We determine the pressure at which InB2SbN2 (P3m1) has a lattice parameter c of 10.66 Å. The tolerance is 0.02 Å. Calculations use r2SCAN+D3(BJ) as implemented in VASP. Calculations are available only at 0, 1.5, 3 and 6 GPa.

We begin with 3 GPa, which gives 10.56 Å. The result to date is too low. The next step follows from the fact that pressure usually shortens the lattice parameters. Setting 0 GPa gives 10.72 Å.

A straight line through the last two runs reaches the target near 1.1 GPa. The nearest available setting is 1.5 GPa. It gives 10.65 Å. It matches 10.66 Å within the tolerance. The search ends after three runs.